Volume per atom of SiO2 (P3_221) as a function of biaxial strain in the (0001) plane: locating a target value

The aim is to find the biaxial strain in the (0001) plane at which the volume per atom of SiO2 (P3_221) reaches 12.545 Å³, to within 0.020 Å³. This is answered with non-SCC DFTB calculations in DFTB+ 25.1. The set of permitted settings is limited to -0.5, 0, +0.5 and +1 %, and any run must use one of these.

A first calculation at 0 % returns 12.296 Å³. The value so far is too low. Since stretching a crystal usually gives it more volume, the next setting lies on the side this indicates, and +1 % gives 12.541 Å³. This falls within tolerance, so the search is complete after two runs.